Finding the thickness of a film with (11-20) faces that gives ZnCd3Se4 (P3m1) the wanted electron affinity

The target is an electron affinity of 4.29 eV for ZnCd3Se4 (P3m1), within 0.03 eV. I varied the thickness of a film with (11-20) faces and calculated each setting with PBEsol in Quantum ESPRESSO. I can only run it at 4.2, 6.3, 8.4 and 10.5 Å.

Starting at 4.2 Å, I got 3.69 eV. My first run sat at the very end of the available settings. Its value came out too low. So the search can only move in one direction. I ran 8.4 Å next. The result is 4.20 eV.

The last step helped, but not enough. 10.5 Å, further along, gives 4.30 eV. This one is within the tolerance. The search is finished.

Below are all the runs I just described, in the order they were made.

```
thickness (Å)  electron affinity (eV)
4.2                              3.69
8.4                              4.20
10.5                             4.30
```